At which pressure does the volume per atom of Co5Ni3SiGe3 (P3m1) come to 10.69 Å³, within 0.03 Å³? Calculations with PBEsol in VASP answer this. The available settings are limited to 0, 4, 8 and 12 GPa, and no runs are possible between or beyond them.

Starting at 0 GPa, the calculation gives 11.05 Å³. With the result too high, the choice of the next setting follows from the fact that pressure lowers the volume per atom. Running 8 GPa gives 10.68 Å³. This meets the tolerance, and no further runs are needed.